Among 12 crystals of two elements, which one has a maximum zone-centre phonon frequency without LO shift of 312 cm⁻¹, within 10 cm⁻¹? We calculate the maximum zone-centre phonon frequency without LO shift one candidate at a time with PET-MAD-S 1.6 in UPET 0.3.1. Here is the volume per atom for each candidate, taken from earlier calculations:

| candidate | structure | volume per atom (Å³) |
|---|---|---|
| Ti2W3 | C2/m | 16.047 |
| RuSi | P2_13 | 13.117 |
| PtSn2 | fluorite | 22.665 |
| LiGa3 | Cu3Au type | 16.332 |
| SiGe9 | I-4m2 | 22.634 |
| TiSi | rock salt | 16.162 |
| RuC2 | Pmmn | 9.463 |
| Hf3As4 | C2/m | 21.454 |
| ZrGa | WC type | 19.678 |
| Hg3P2 | Pn-3m | 24.745 |
| ZnSe | zinc blende | 22.728 |
| NbC | WC type | 11.659 |

What guides the choice is a trend in earlier results for crystals of two elements: where the volume per atom is larger, the maximum zone-centre phonon frequency without LO shift is mostly lower.

Beginning with ZnSe, we get a maximum zone-centre phonon frequency without LO shift of 209 cm⁻¹. We're below the target, so we pick Hf3As4, whose volume per atom of 21.454 Å³ is smaller. That gives 258 cm⁻¹. The linear estimate from the last two results is a volume per atom of about 20.050 Å³. Of those left, ZrGa is nearest, with 19.678 Å³, and it comes out at 248 cm⁻¹. That went the wrong way: ZrGa takes us further from the target, which shows the volume per atom alone doesn't decide it. We keep going. Since that is too low, LiGa3, with a smaller volume per atom of 16.332 Å³, is next. Result: 315 cm⁻¹. With that result, close to 312 cm⁻¹, this crystal is the one the search was looking for.